To find the share of Hf replaced by Zr at which the volume per atom of Hf3VN4 (Cmmm) comes to 11.39 Å³ (within 0.02 Å³), I did a series of MACE-MPA-0 calculations with MACE 0.3.16. The setup allows runs at 0, 33.3, 66.7 and 100 %, but not at any other setting.

The run at 33.3 % came first, with 11.17 Å³.

It came out too low. To find out which way to go, I ran 0 % as well and got 11.12 Å³.

Since the last step went the wrong way, I switched to 66.7 % on the other side and got 11.40 Å³.

With 11.40 Å³ at 66.7 %, the target of 11.39 Å³ is reached, in three runs altogether.

Exactly 11.39 Å³ should lie at about 65.2 %, interpolating between the runs.